Which of 11 crystals of space group Pm-3m has a density of 1.6 g/cm³, within 0.3 g/cm³? To answer this, we calculated the density of the candidates one at a time, with r2SCAN in the unnamed plane-wave code. We started from the known mean atomic mass of all candidates, given in the table below.

```
candidate,mean atomic mass (u)
Te,128
Ag,108
Mg,24
Cu3N,51
Rh,103
Ba,137
Ge,73
BaMg3S4,42
Rb,85
Si,28
K3OF,30
```

Since earlier work on crystals of space group Pm-3m found that a higher mean atomic mass usually accompanies a higher density, the candidates were chosen with this in mind.

A first calculation, for Si, yielded a density of 2.9 g/cm³. With the value above the target, we moved to Mg, whose mean atomic mass of 24 u is lower, and found 1.5 g/cm³. This is the crystal that was sought, so the search ended here after two runs.